Calculations with PBEsol in Quantum ESPRESSO 7.5 are made one candidate at a time, to find which of 8 crystals with the wurtzite structure that contain selenium has a lattice parameter a of 3.60 Å, within 0.02 Å.

Already on hand for all candidates is the mean atomic mass, given below.

<table>
<tr><th>candidate</th><th>mean atomic mass (u)</th></tr>
<tr><td>VSe</td><td>65.0</td></tr>
<tr><td>MgSe</td><td>51.6</td></tr>
<tr><td>CdSe</td><td>95.7</td></tr>
<tr><td>CrSe</td><td>65.5</td></tr>
<tr><td>BeSe</td><td>44.0</td></tr>
<tr><td>CuSe</td><td>71.3</td></tr>
<tr><td>ZnSe</td><td>72.2</td></tr>
<tr><td>HgSe</td><td>139.8</td></tr>
</table>

Earlier results for crystals with the wurtzite structure that contain selenium show that those with a higher mean atomic mass mostly have a larger lattice parameter a as well, which helps guide the choice.

The first candidate is ZnSe, and its lattice parameter a comes out as 3.97 Å. Above the target, then. Next in line is BeSe, chosen for its lower mean atomic mass of 44.0 u, and it gives 3.61 Å. This crystal fits, and the search ends here.